Setting the mean nearest-neighbour distance of AlAg (R-3m) through the strain along [0001] under uniaxial stress

At which strain along [0001] under uniaxial stress does the mean nearest-neighbour distance of AlAg (R-3m) reach 2.825 Å, within 0.002 Å? Answered by PBE calculations in Quantum ESPRESSO 7.5. The settings are limited to 0, +0.8, +1.6 and +2.4 %.

Beginning at 0 %: 2.808 Å. So far the value is too low. It is known that stretching a crystal usually moves its atoms apart, so the next run uses +0.8 % and gives 2.820 Å. Moving further the same way, to +2.4 %: 2.844 Å. The results at +0.8 % and +2.4 % straddle the target. +1.6 % lies between and gives 2.832 Å. +0.8 % and +1.6 % are neighbouring settings, and the target of 2.825 Å falls between their results, yet neither result is within tolerance. The search ends without a match. The closest result is 2.820 Å, for +0.8 %. Linear interpolation puts the target at about +1.13 %.

The runs are collected in the table below, earliest first.

```
strain (%)  mean nearest-neighbour distance (Å)
0                                         2.808
0.8                                       2.820
2.4                                       2.844
1.6                                       2.832
```